Setting the lattice parameter c of AlB7N8 (Fmm2) by varying the pressure

We look for the pressure that brings the lattice parameter c of AlB7N8 (Fmm2) to 8.967 Å, allowing a tolerance of 0.001 Å. The calculations use PBE+D3(BJ) in VASP. Calculations are available only at 0, 0.5, 1 and 2 GPa, so the answer has to be one of these settings.

A first calculation at 0 GPa yields 8.985 Å. At present the result is too high. We know that pressure usually shortens the lattice parameters, and this points towards 0.5 GPa. That setting gives 8.980 Å. Fitting a straight line to the last two runs puts the target at about 1.80 GPa. We take 2 GPa, as close as we can get, and find 8.967 Å. Since this is within the tolerance of the target value, the search is complete after three runs.